# Search over biaxial strain in the (11-20) plane for a chosen mean nearest-neighbour distance of Ti6InPb (P-6m2)

Runs with LDA in GPAW are used to find the biaxial strain in the (11-20) plane at which Ti6InPb (P-6m2) reaches a mean nearest-neighbour distance of 2.69 Å. A deviation of up to 0.01 Å is accepted. Calculations are available only at -3, -2, -1 and 0 %.

At 0 %, the first run gives 2.85 Å.

A result that is too high calls for a change of setting. The change is chosen because stretching a crystal usually moves its atoms apart. -1 % is taken next. It yields 2.82 Å.

The last step brought the value closer but not close enough. The search continues to -2 %. The result is 2.79 Å.

The last step went the right way but not far enough. The next run is at -3 %, further on. It gives 2.70 Å.

This value is close enough to the target. The search is complete.

The following table repeats the runs from the text. Their order matches the order in which they were made.

| strain (%) | mean nearest-neighbour distance (Å) |
|---|---|
| 0 | 2.85 |
| -1 | 2.82 |
| -2 | 2.79 |
| -3 | 2.70 |